For InN (wurtzite), the density depends on biaxial strain in the (0001) plane. The aim is a value of 6.46 g/cm³, within 0.01 g/cm³. The calculations are done with PBE in VASP 6.6.1. The settings at which a calculation may be performed are restricted to 0, +1.2, +2.4 and +3.6 %.

At +1.2 %, the first run yields 6.55 g/cm³.

So far the result was too high. It is known that stretching a crystal usually lowers its density. That pointed to +3.6 % as the next setting. The run gave 6.37 g/cm³.

A straight line through the last two runs reaches the target at about +2.4 %. The nearest available setting is +2.4 %. It gives 6.46 g/cm³.

The target is 6.46 g/cm³, and this is within the tolerance. We stop here.

The next table gathers the runs. Each row is one run, in the order it was made.

| strain (%) | density (g/cm³) |
|---|---|
| 1.2 | 6.55 |
| 3.6 | 6.37 |
| 2.4 | 6.46 |